## Cd2SeS (P3m1): volume per atom against strain along [11-20] under uniaxial stress

The workflow varies the strain along [11-20] under uniaxial stress for Cd2SeS (P3m1). It stops when the calculated volume per atom is within 0.005 Å³ of 26.521 Å³. All runs use PBEsol in VASP. The available settings are limited to 0, +0.5, +1 and +1.5 %.

The search starts at 0 %. The result is 26.486 Å³.

The current value is too low. It is known that stretching a crystal usually gives it more volume. The search therefore moves to +0.5 %, which gives 26.522 Å³.

The result matches the target of 26.521 Å³ within the tolerance. No further runs are needed.